### Finding the pressure at which SrCu2O3 (Cmmm) attains a chosen mean nearest-neighbour distance

The aim here is to find at which pressure the mean nearest-neighbour distance of SrCu2O3 (Cmmm) comes to 2.0006 Å, within 0.0008 Å. I answer this with PBEsol calculations in the unnamed code. Calculations can be carried out only at the following settings: 0, 1.5, 3 and 4.5 GPa.

The first run, at 4.5 GPa, gave 1.9908 Å. It is known that pressure usually brings the atoms closer together. As my value so far was too low, I moved to 3 GPa, where the calculation gave 1.9956 Å. A straight line through the last two runs reaches the target at about 1.4 GPa. The nearest available setting is 1.5 GPa, which gave 2.0007 Å. This is close enough to 2.0006 Å to fall within the tolerance, so no further runs were needed.